Which of 14 crystals of space group Im-3m has a band gap of 1.7 eV, within 0.3 eV? I calculate the band gap with HSE06@PBE in GPAW, one candidate at a time. The geometries used here had been relaxed with r2SCAN in advance.

The table gives the known mean atomic mass of each candidate.

```
candidate     mean atomic mass (u)
LiMg4B3N6                    15.76
Cs4CaPb3Br12                107.61
YBi3Cl12                     71.33
La3Al4BiO12                  46.28
LaAl4Bi3O12                  53.29
Cs4CdPb3Br12                111.22
Y3BiCl12                     56.32
Cs4GePb3Br12                109.24
YAl3F12                      24.86
Cs4Cd3PbBr12                101.75
Y3AlF12                      32.60
Cs4SnPb3Br12                111.54
Cs4Sn3PbBr12                102.69
Ca4LiB3N6                    20.27
```

Earlier results for crystals of space group Im-3m show that those with a higher mean atomic mass mostly have a smaller band gap. I used this to choose among the candidates. Starting with LaAl4Bi3O12, I obtain a band gap of 3.9 eV. Since the value is above the target, I choose Cs4Cd3PbBr12, whose mean atomic mass is higher at 101.75 u. Its result is 2.7 eV. The result is too high. I move to a higher mean atomic mass and try Cs4SnPb3Br12 (111.54 u), which gives 1.8 eV. It matches the target of 1.7 eV, so the search ends with this crystal.